Goal: find the strain along [0001] under uniaxial stress at which the minimum direct gap of Cs2PtC2 (P-3m1) reaches 1.39 eV, within 0.02 eV. Calculated with SCAN in GPAW. Settings are limited to 0, +1.5, +3 and +4.5 %. Other values cannot be run.

Initial setting +3 %. Got 1.68 eV. Too high. One run does not show which way to go. Second run at 0 %: 1.38 eV. This meets the target of 1.39 eV. Done after two runs. Between the runs, 1.39 eV is reached at about +0.10 % by interpolation.